### Finding the strain along [010] under uniaxial stress that gives K2NaGaP2 (Ibam) a chosen band gap

In this example we want to find the strain along [010] under uniaxial stress at which the band gap of K2NaGaP2 (Ibam) comes to 1.37 eV, within 0.01 eV. We answer this with calculations using PBE+D4 in CP2K. Only -3, -1.5, 0, +1.5 and +3 % are available as settings for the runs, and any answer must be chosen from among them.

Our first calculation, at 0 %, yields 1.39 eV. So far the result is too high. With only one point we do not know which way the setting should move, so a second run at -3 % follows, giving 1.47 eV.

Moving that way took us further from the target, so we try +1.5 % on the other side instead and get 1.34 eV. No setting hits the target 1.37 eV within the tolerance. It lies between the results for 0 % and +1.5 %, two neighbouring settings, and 0 % is the nearer of them, with 1.39 eV. A straight line between those two results would meet the target at about +0.6 %.

It helps to see the runs side by side, so the table that follows collects them in the order we ran them.

```
strain (%)  band gap (eV)
0                    1.39
-3                   1.47
1.5                  1.34
```